Crystals of space group C2/m that contain oxygen: identification of a crystal with a specified band gap

Which of 11 crystals of space group C2/m that contain oxygen has a band gap of 1.12 eV, within 0.07 eV? The band gap is calculated with PBEsol+U in VASP, one candidate at a time. Prior to these calculations, all structures had been relaxed with PBEsol. Already available for all candidates is the mean atomic mass:

| candidate | mean atomic mass (u) |
|---|---|
| MgZn2CdSn2O8 | 45 |
| BaMg2Hg3O6 | 74 |
| MoPb2O5 | 74 |
| Mg2CuHg3O6 | 67 |
| CrAuO2 | 70 |
| TaFePb2O6 | 75 |
| NbCoO4 | 36 |
| KCrO2 | 31 |
| LiCrO2 | 23 |
| NaCrO2 | 27 |
| Li2Cu2TeO6 | 33 |

Previous results show that, for crystals of space group C2/m that contain oxygen, the mean atomic masses and band gaps mostly move in opposite directions: a higher mean atomic mass goes with a smaller band gap. The choice was made accordingly. For CrAuO2, taken first, the band gap is found to be 1.03 eV. Too low. Next is Mg2CuHg3O6, whose mean atomic mass is lower (67 u). Result: 1.16 eV. With this result the search ends, since this crystal is the one being looked for.